This section looks for a crystal among 15 crystals of space group R3m whose density is 6.17 g/cm³, give or take 0.20 g/cm³. Candidates are calculated one by one with PBEsol in VASP 6.6.1.

Each candidate's mean atomic mass is known in advance, as the following table shows.

```json
[
  {"candidate": "BeSiAs2", "mean atomic mass (u)": 46.7},
  {"candidate": "Zn2HgS3", "mean atomic mass (u)": 71.3},
  {"candidate": "KS3I", "mean atomic mass (u)": 52.4},
  {"candidate": "Al2Cd4CuIr", "mean atomic mass (u)": 94.9},
  {"candidate": "AlGa3SbAs3", "mean atomic mass (u)": 72.8},
  {"candidate": "LaLuBiSb", "mean atomic mass (u)": 161.2},
  {"candidate": "Al2In3Sb3As2", "mean atomic mass (u)": 91.4},
  {"candidate": "RbYBr2Cl2", "mean atomic mass (u)": 67.5},
  {"candidate": "Si6SnC7", "mean atomic mass (u)": 26.5},
  {"candidate": "Zn2Pb2As3P", "mean atomic mass (u)": 100.1},
  {"candidate": "CuCSN", "mean atomic mass (u)": 30.4},
  {"candidate": "Pb2TeS", "mean atomic mass (u)": 143.5},
  {"candidate": "MgZn2BeS4", "mean atomic mass (u)": 36.5},
  {"candidate": "Ga5SbAs3P", "mean atomic mass (u)": 72.6},
  {"candidate": "ZrSnPb2O6", "mean atomic mass (u)": 72.0}
]
```

Earlier results for crystals of space group R3m show that those with a higher mean atomic mass mostly have a higher density, which helps guide the choice here.

Starting with BeSiAs2, the calculation gives 4.13 g/cm³. The value falls short, so we move to Al2In3Sb3As2, with a higher mean atomic mass of 91.4 u, and obtain 5.10 g/cm³. A linear estimate from the last two results points to a mean atomic mass near 140.7 u. The nearest remaining candidate is Pb2TeS, at 143.5 u, which yields 6.30 g/cm³. That makes it the crystal the search was after, and it ends after three runs.